Dependence of the mean nearest-neighbour distance of Na2LiS3 (Amm2) on pressure

For Na2LiS3 (Amm2), the pressure was sought at which the mean nearest-neighbour distance equalled 2.4553 Å to within 0.0030 Å. The mean nearest-neighbour distance was calculated with PBE using GPAW 26.7.0. Runs were possible only at the following settings: 0, 1.5, 3 and 4.5 GPa.

The search began at 3 GPa, where the result was 2.4404 Å. The current value was too low, and because pressure usually brings the atoms closer together, the search turned to the side this implied. At 0 GPa the result was 2.4759 Å. A linear estimate from the last two runs placed the target near 1.7 GPa. The run was made at the closest available setting, 1.5 GPa, and gave 2.4572 Å. This met the target of 2.4553 Å within the tolerance, and no further runs were made.